Calculations with r2SCAN in VASP 6.6.1 are used to search 12 crystals that contain molybdenum. The target is a formation energy of −0.372 eV/atom, with a tolerance of 0.020 eV/atom. One candidate is calculated at a time.

Below, the candidates appear with their known mean atomic mass.

| candidate | mean atomic mass (u) |
|---|---|
| W2MoSi6 (Fmmm) | 70.2 |
| Mo3Sb7 (Im-3m) | 114.0 |
| NbPtIrMo5 (Pmm2) | 120.0 |
| PtWMo2 (P4/mmm) | 142.7 |
| Ni2Mo (Immm) | 71.1 |
| WMoSi2Ge2 (Cmm2) | 80.2 |
| W2Mo5N7 (P-6m2) | 67.5 |
| NbRu2Mo (P4mm) | 97.7 |
| MoSi2 (I4/mmm) | 50.7 |
| NbCrMo (Imma) | 80.3 |
| W5Mo2C7 (Cm) | 85.4 |
| Al2FeCo4Mo (R-3m) | 55.2 |

Among crystals that contain molybdenum, a higher mean atomic mass mostly goes with a higher formation energy. We use this to guide the search.

We begin with NbPtIrMo5. The result is −0.166 eV/atom. Too high. We move to a lower mean atomic mass and select W5Mo2C7, with 85.4 u. There the value is −0.214 eV/atom. The result lies above the target. We therefore turn to a crystal with a lower mean atomic mass: W2Mo5N7, at 67.5 u. Its value is −0.375 eV/atom. The search is complete after three runs. This is the crystal sought.